### How I picked one of the crystals that contain lead for its effective electron mass

I searched 10 crystals that contain lead for an effective electron mass of 0.500 mₑ, with a tolerance of 0.030 mₑ, calculating one candidate at a time with r2SCAN+rVV10 in the unnamed code. For the structures I used PBEsol relaxations done in advance, with a different method from the one used here. I collected the band gap of the candidates from earlier calculations in this table:

```
candidate	band gap (eV)
Pb8Te4SeS3 (R-3m)	0.7
Ge2PbTe2Se (P1)	0.8
Pb8Te4Se3S (R-3m)	0.7
Si2Ge2PbC5 (R3m)	0.4
Ge4PbC5 (R3m)	0.9
HfSi4PbN8 (Pm)	1.3
Zr2TiPb3O9 (Amm2)	3.0
Si3GePbC5 (R3m)	0.4
ZnHgPb2S4 (Cm)	0.9
CdPbTe2 (Cm)	1.1
```

In earlier results for crystals that contain lead, the ones with a larger band gap mostly had a larger effective electron mass, which is what I used here.

The first candidate is Pb8Te4SeS3, and its effective electron mass comes out as 0.146 mₑ.

To bring the value up, HfSi4PbN8 is chosen for its larger band gap (1.3 eV). Result: 0.493 mₑ.

So this crystal is the answer, after two runs.